### Crystals that contain indium screened for a target mean nearest-neighbour distance

One candidate at a time, PET-MAD-S 1.6 calculations in UPET 0.3.1 are used to find which of 11 crystals that contain indium reaches a mean nearest-neighbour distance of 2.72 Å, to within 0.03 Å. For every candidate the mean atomic mass is known beforehand. It is given below.

| candidate | structure | mean atomic mass (u) |
|---|---|---|
| InCuAsCl | I2_12_12_1 | 72 |
| InPt6Sb | P4/mmm | 176 |
| AgInTe2 | R3m | 119 |
| Sc3AlInN5 | Cm | 35 |
| InCuAgSn | Pm | 101 |
| Al2InSbN4 | Pm | 43 |
| In6SbN5 | Cm | 73 |
| InBAs2 | R3m | 69 |
| Y3Sc2InN6 | P3m1 | 46 |
| Sc3AlInN5 | R3m | 35 |
| Y2Al5In | I4/mmm | 53 |

Among crystals that contain indium, earlier results indicate that a higher mean atomic mass mostly goes with a larger mean nearest-neighbour distance. The choice of candidates was guided by this.

InPt6Sb is calculated first: 2.85 Å.

To bring the value down, AgInTe2 is calculated (mean atomic mass 119 u, lower): 2.77 Å.

The target corresponds, by a straight line through the two latest results, to a mean atomic mass of about 83 u. In6SbN5 is closest at 73 u. It gives 2.21 Å.

By the linear estimate, the mean atomic mass should be about 115 u. Nearest among the remaining crystals: InCuAgSn, 101 u, giving 2.72 Å.

This crystal is the one sought, and the search ends here.